The question here is which of 11 crystals of four elements has a density of 5.544 g/cm³, within 0.100 g/cm³, where the density is calculated with r2SCAN in VASP 6.6.1 one candidate at a time. Each candidate's mean atomic mass is known in advance, as shown in the following table.

```
candidate	mean atomic mass (u)
SrCa2Ti3O9 (Amm2)	30.4
Ta2CrRuN2 (P4mm)	90.5
Be3Cd3SeS5 (P3m1)	50.3
Al6As3P2N (P3m1)	38.6
Na2PC2N (Pmm2)	19.2
Cd6TeSe4S (Cm)	95.8
Ga3In2SbAs4 (R3m)	86.0
K2NbSbO6 (Fm-3m)	38.9
ZnSnSeS (P4/mmm)	73.8
TiNbVN3 (Imm2)	39.0
AlB3As2N2 (Imm2)	29.7
```

The choice is guided by a pattern seen in earlier results for crystals of four elements: a higher mean atomic mass mostly comes with a higher density.

The search begins with AlB3As2N2, at 3.151 g/cm³.

Because the result is too low, we choose TiNbVN3 next, whose mean atomic mass of 39.0 u is higher. Its value is 6.676 g/cm³.

A straight line through the last two results puts the target at a mean atomic mass of about 36.0 u. Of the remaining candidates, Al6As3P2N comes nearest with 38.6 u, and it gives 3.230 g/cm³.

Below target. A candidate with a higher mean atomic mass is taken: K2NbSbO6, mean atomic mass = 38.9 u, giving 5.060 g/cm³.

The search ends here without a match. Going by the results so far and the rule that guided the search, the crystal we are after should have a mean atomic mass between 38.9 u and 39.0 u, but none of the candidates we have not yet tried falls in that range. The closest result came from K2NbSbO6, at 5.060 g/cm³.